In this protocol the share of Sn replaced by Ge is varied until the density of HfNiSn (half-Heusler), calculated with PBEsol in GPAW 26.7.0, matches 10.660 g/cm³ within 0.009 g/cm³. Runs are available at 0, 25, 50, 75 and 100 % and at no other setting.

At 100 %, the starting point of the search, the result is 10.564 g/cm³.

The extreme setting used in the first run produced a value that was too low, which leaves only one side of the range open. The run with 50 % follows and gives 10.640 g/cm³.

Moving on in the same direction, as the last step did not go far enough, we calculate at 25 % and obtain 10.684 g/cm³.

No available setting meets the tolerance. The target of 10.660 g/cm³ lies between the results for the neighbouring settings 25 % and 50 %, but neither comes close enough. The closer of the two is 50 %, with 10.640 g/cm³, and a straight line between the two results reaches the target at about 39 %.